# Finding the strain along [0001] under uniaxial stress that gives FeNi2Pd (R3m) a chosen mean nearest-neighbour distance

The aim here is to find the strain along [0001] under uniaxial stress at which the mean nearest-neighbour distance of FeNi2Pd (R3m) comes to 2.4593 Å, within 0.0010 Å. Each step is a PBEsol calculation run in VASP. Calculations are available only at -3, -2, -1 and 0 %, so the answer has to be one of these settings.

Starting at 0 %, we find 2.4876 Å. The value so far is too high. Since stretching a crystal usually moves its atoms apart, the next setting to try is -1 %, which gives 2.4793 Å.

Drawing a straight line through the last two results, we expect the target near -3.4 %. We therefore run at -3 %, the closest available setting, and obtain 2.4594 Å. Since this is within the tolerance of the target value, the search is complete after three runs.